# Selection of crystals that contain aluminium by effective hole mass

Among 12 crystals that contain aluminium, one is sought whose effective hole mass equals 0.21 mₑ, to within 0.04 mₑ. Candidates are calculated one after another with revTPSS, using VASP. Structural relaxation preceded these calculations and was performed with PBE. For each candidate the band gap is known from prior calculations, as set out below.

```
candidate            band gap (eV)
Al2GaBN4 (P3m1)                3.2
Al3SbAs2 (C222)                1.0
Li2Al2SiGe3O12 (P1)            3.8
AlGaSbAs (R3m)                 0.5
LuYAl2O6 (P-3m1)               3.6
AlGaBP3 (C222_1)               1.2
Al2GaInSb4 (P1)                0.4
Ga3AlN4 (Pm)                   2.1
AlGa2In3P6 (Pm)                1.1
Al3As2P (P3m1)                 1.4
Al7Sb3As4 (R3m)                0.7
Sc2AlInN4 (Cm)                 1.3
```

Earlier results for crystals that contain aluminium show that those with a larger band gap mostly have a larger effective hole mass, and this tendency guides the choice of candidates.

The initial candidate, LuYAl2O6, gives a value of 1.15 mₑ.

Because this value is above the target, the next calculation concerns Ga3AlN4, whose band gap is smaller, at 2.1 eV. It returns 0.51 mₑ.

A linear estimate based on the last two calculations gives a band gap of approximately 1.4 eV. The search continues with Al3As2P, whose band gap of 1.4 eV is the nearest available, and obtains 0.32 mₑ.

The last two results, taken along a straight line, suggest a band gap near 1.0 eV. Among those not yet calculated, Al3SbAs2 comes closest at 1.0 eV. Its result is 0.23 mₑ.

Accordingly, this is the crystal sought, and no further candidates need to be examined.